# Search over share of Sb replaced by As for a chosen density of GaAlSb2 (R3m)

Calculations with PET-MAD-S 1.6 in UPET were used to find at which share of Sb replaced by As the density of GaAlSb2 (R3m) came to 4.819 g/cm³, within 0.020 g/cm³. At no setting other than 0, 25, 50, 75 and 100 % was a run possible.

Starting at 50 %, the calculation returned 4.713 g/cm³. The value lay below the target. Since a single run gave no direction, a second was made at 0 %, giving 4.830 g/cm³. With this value inside the tolerance, the search was complete after two runs. By interpolation between the runs, a result of exactly 4.819 g/cm³ would correspond to about 4.7 %.